**Locating the pressure at which BaO (NiAs type) attains a required lattice parameter c**

Using VASP with LDA, we determined which pressure brings the lattice parameter c of BaO (NiAs type) to 6.48 Å, allowing a deviation of 0.01 Å. Runs are available at 0, 4, 8, 12 and 16 GPa and at no other settings.

A calculation at 4 GPa gives a value of 6.40 Å. The current value is too low. As pressure usually shortens the lattice parameters, the appropriate next setting is 0 GPa, and this yields 6.48 Å. This meets the target within the tolerance, and the search is therefore complete.